### Finding a target band gap among crystals of space group Pm

Which of 12 crystals of space group Pm has a band gap of 0.396 eV, within 0.050 eV? To find out, the band gap is calculated for one candidate at a time with WC in ABINIT 10.8.3. The structures used here were not relaxed with the same method but had been relaxed beforehand with PBEsol.

Each candidate's mean atomic mass, known beforehand, appears in the table that follows.

```
candidate    mean atomic mass (u)
InCuAgSn                      101
Mg4Te2SeS                      58
ZnCd3Te2Se2                   102
AlGa3SbAs2P                    67
AlGa3Sb2As2                    79
Si8GeSnC10                     27
MgZn3O4                        36
Cd3HgTe2Se2                   119
Hf3TaSi3Ge                    109
AlGa3As2P2                     56
MgCd3Te2Se2                    97
Ti3TaSi3Ge                     60
```

In earlier results for crystals of space group Pm, a higher mean atomic mass has mostly been accompanied by a smaller band gap. We use this trend to decide which of the candidates to examine.

The first candidate is InCuAgSn, and its band gap comes out as 0.000 eV. Because the last value is too low, the next candidate should have a lower mean atomic mass. AlGa3Sb2As2, at 79 u, is chosen and yields 0.190 eV. The linear estimate based on the two most recent results is a mean atomic mass of about 55 u. AlGa3As2P2 comes closest among the remaining crystals, at 56 u, and gives 1.184 eV. From the last two points, a straight line reaches the target at a mean atomic mass of about 74 u. We therefore calculate AlGa3SbAs2P, whose mean atomic mass of 67 u is closest, and obtain 0.374 eV. This is within the tolerance around the target of 0.396 eV, so the crystal sought has been found.